**Looking for the share of P replaced by As that gives AlB2SbP2 (P3m1) the wanted lattice parameter a**

At which share of P replaced by As does the lattice parameter a of AlB2SbP2 (P3m1) come to 6.199 Å, give or take 0.009 Å? We answer this with PBEsol runs in the unnamed plane-wave code. The available settings are limited to 0, 25, 50, 75 and 100 %, and the answer must be sought among these.

We started at 75 % and got 6.339 Å.

That is too high, and one run doesn't show which way to go, so we tried 50 % next. It gives 6.293 Å.

Still not there, though the direction is right. At 25 % we get 6.253 Å.

That moved toward the target but fell short, so a run further on at 0 % gives 6.204 Å.

That is within the tolerance, so the search stops here after four runs.